## A screen of crystals of space group P2/m by mean nearest-neighbour distance

Our aim was to find a candidate among 13 crystals of space group P2/m with a mean nearest-neighbour distance within 0.020 Å of 2.473 Å. The calculations were done one crystal at a time in tblite with GFN1-xTB. Here is the mean atomic mass of each candidate, which is known before the search starts.

| candidate | mean atomic mass (u) |
|---|---|
| GaAlAs2 | 61.64 |
| ZrTi7N8 | 33.65 |
| HfTi7N8 | 39.10 |
| W2Se3S | 106.11 |
| HfTi5N6 | 41.82 |
| Ti6CN5 | 30.77 |
| SiGeSn2 | 84.53 |
| W2SeS3 | 90.47 |
| NbMoS4 | 52.85 |
| Si5Sn | 43.19 |
| NbW7 | 172.47 |
| GeSn3 | 107.19 |
| IrRu3O8 | 51.95 |

For crystals of space group P2/m, a higher mean atomic mass usually goes along with a larger mean nearest-neighbour distance, based on earlier results. This helped us choose the next candidate.

1. For W2SeS3, our first candidate, we get a mean nearest-neighbour distance of 2.431 Å.
2. The result is too low. W2Se3S, with a mean atomic mass of 106.11 u, is a candidate with a higher mean atomic mass, and it gives 2.467 Å.

This matches 2.473 Å within the tolerance, so the search is over.